So here's the problem: for AlCuTe2 (I-42d), what biaxial strain in the (001) plane gives a mean nearest-neighbour distance of 2.5898 Å, to within 0.0010 Å? We'll work it out with r2SCAN calculations in the unnamed code. Runs exist for -2.4, -1.6, -0.8 and 0 %. Those are the only settings we can pick from.

Starting at 0 %, the result is 2.5966 Å. The value so far is too high. We know that stretching a crystal usually moves its atoms apart, so the next setting should lie on the side that corrects this. That points to -0.8 %, which gives 2.5897 Å. That is within the tolerance, so the search ends here, after two runs. An interpolation between the runs puts an exact 2.5898 Å at roughly -0.788 %.